**Biaxial strain in the (110) plane as a handle on the volume per atom of GeS2 (I-42d)**

The question is at which biaxial strain in the (110) plane the volume per atom of GeS2 (I-42d) reaches 25.29 Å³, within 0.05 Å³. I answered it with HSE06 calculations in the unnamed code. Only -1.2, 0, +1.2 and +2.4 % are available as settings for the runs, so intermediate values can't be checked directly.

Starting at 0 %, the result is 24.67 Å³. The current value is too low, and stretching a crystal usually gives it more volume. That makes +2.4 % the sensible next step. It gave 25.32 Å³. That's within the tolerance, so the search is done.